To find a density of 8.911 g/cm³, within 0.200 g/cm³, among 16 crystals of space group Pc, we calculate the density of single candidates in turn, with PBEsol in CP2K. We start from the mean atomic mass of the candidates, known in advance and given in the following table.

```
candidate     mean atomic mass (u)
TiSnS4                          49
Li2ZnSnS4                       41
Cd2Pb2TeSe2S                   120
KH2Br2ClO                       36
HfVS4                           60
SiGeO4                          27
HfSnS4                          71
Li2Ga2S3O                       33
Li2Ga2SO3                       29
Li2MnSnS4                       39
TaNbP2                          84
HfVSe4                          91
SnSiO4                          35
ZrSnS4                          56
HfTiSe4                         90
Bi4SeS                         158
```

To choose the next candidate, we use a trend seen in earlier results for crystals of space group Pc: where the mean atomic mass is higher, the density is mostly higher as well.

Our first candidate, SiGeO4, has a density of 2.980 g/cm³.

Too low, then, and so the next candidate should have a higher mean atomic mass. We take Cd2Pb2TeSe2S (120 u) and find 7.372 g/cm³.

The last two results, joined by a straight line, reach the target at a mean atomic mass of roughly 153 u. Bi4SeS, with 158 u, is the nearest candidate left, and its result is 8.922 g/cm³.

This value is within the tolerance, so this crystal is the one we wanted.